**Finding a crystal with a wanted effective electron mass among crystals of three elements**

Among 10 crystals of three elements, which has an effective electron mass of 0.68 mₑ? We accept a deviation of 0.02 mₑ. The effective electron mass comes from r2SCAN calculations in VASP 6.6.1, one candidate at a time.

Each candidate's minimum direct gap, taken from earlier calculations:

| candidate | minimum direct gap (eV) |
|---|---|
| Zn8Te7Se (Pmm2) | 1.5 |
| SrSnO3 (cubic perovskite) | 3.0 |
| Sc2TeS2 (Immm) | 1.6 |
| HfSi3O8 (P3m1) | 5.1 |
| Na3LiO2 (Pn-3m) | 3.2 |
| SiSn2N4 (spinel) | 2.0 |
| Al2In3P5 (R3m) | 1.7 |
| HfSiO4 (P-3m1) | 4.4 |
| K3LaCl6 (Fm-3m) | 5.2 |
| CaPbO3 (I4/mcm) | 0.5 |

Among crystals of three elements, those with a larger minimum direct gap mostly have a larger effective electron mass, according to earlier results. The search follows this.

Starting with Al2In3P5, we obtain 0.38 mₑ. The result falls short of the target, so a larger minimum direct gap is needed. Na3LiO2 has 3.2 eV and gives 0.41 mₑ. That is too low. So we take a crystal with a larger minimum direct gap: HfSi3O8, at 5.1 eV. It gives 0.69 mₑ. This crystal fits. No further candidate is needed.